## Locating a desired minimum direct gap among crystals of space group R3m

Which of 11 crystals of space group R3m has a minimum direct gap of 1.2 eV, within 0.2 eV? Candidates were calculated one after another with HSE06 in VASP.

Each candidate's mean atomic mass, known in advance, appears in the table below.

| candidate | mean atomic mass (u) |
|---|---|
| MgZn3Se2S2 | 55.31 |
| MgSc2O4 | 25.46 |
| Sc2CdO4 | 38.05 |
| Zn2Hg2SeS3 | 88.39 |
| MgHg3Se2S2 | 106.02 |
| ZnAlPS | 38.85 |
| YAsO3 | 42.36 |
| ZnS | 48.72 |
| Al2Ga3SbP4 | 50.88 |
| ZnCd4Te4Se | 110.44 |
| AgBiS2 | 95.24 |

Guided by earlier results for crystals of space group R3m, candidates were chosen on the basis that a higher mean atomic mass mostly goes with a smaller minimum direct gap among them.

With YAsO3 as the first candidate, the minimum direct gap is 5.8 eV. Being too high, the value calls for a higher mean atomic mass. For ZnCd4Te4Se, with 110.44 u, the result is 1.3 eV. Since its value matches the target of 1.2 eV within the tolerance, this crystal is the one that was looked for.